The question is at which uniaxial strain along z the band gap of MgO (rock salt) reaches 5.73 eV, within 0.01 eV. I answered it with r2SCAN calculations in the unnamed plane-wave code. Any run would have to use one of -3, -2.5, -2, -1.5, -1, -0.5 and 0 %.

The first run, at 0 %, gives 5.68 eV. Since the first run already used a setting at the end of the range, there was nowhere to go but back. Its value had been too low. I moved to -1.5 %. That run gives 5.83 eV. A straight line through the last two runs reaches the target at about -0.50 %. The nearest available setting is -0.5 %, which gives 5.73 eV. This is close enough to 5.73 eV. The search ends after three runs.